# Selecting from films with (11-20) faces that contain silicon by ionisation energy

Task: among 8 films with (11-20) faces that contain silicon, identify one whose ionisation energy is 5.69 eV to within 0.03 eV. The ionisation energy is obtained with HSE06 calculations in VASP, one crystal at a time. The crystal structures had previously been relaxed with PBEsol. Earlier calculations give the band gap of each candidate, listed below.

| candidate | crystal structure | film | band gap (eV) |
|---|---|---|---|
| Mg5Si5Bi2As8(11-20) | – | 10 Å, Bi at the surface | 0.729 |
| CdSiCS(11-20) | P3m1 | 10.0 Å | 1.675 |
| ZrSiC2(11-20) | R3m | 8.2 Å | 1.422 |
| SiSnC(11-20) | P3m1 | 3.6 Å | 1.767 |
| SiSnC2(11-20) | R3m | 10.0 Å | 1.124 |
| Si(11-20) | P6_3/mmc | 5.7 Å, H-capped | 2.951 |
| SiGe3(11-20) | P3m1 | 11.9 Å, H-capped | 1.546 |
| SiGe(11-20) | wurtzite | 7.8 Å, H-capped | 2.363 |

We are guided by earlier results for films with (11-20) faces that contain silicon: where the band gap is larger, the ionisation energy is mostly higher as well.

The first candidate is SiGe(11-20). Its ionisation energy comes out at 5.20 eV. Too low, so Si(11-20) is tried next, with its larger band gap of 2.951 eV. Result: 5.69 eV. We have found the crystal matching 5.69 eV, after two runs.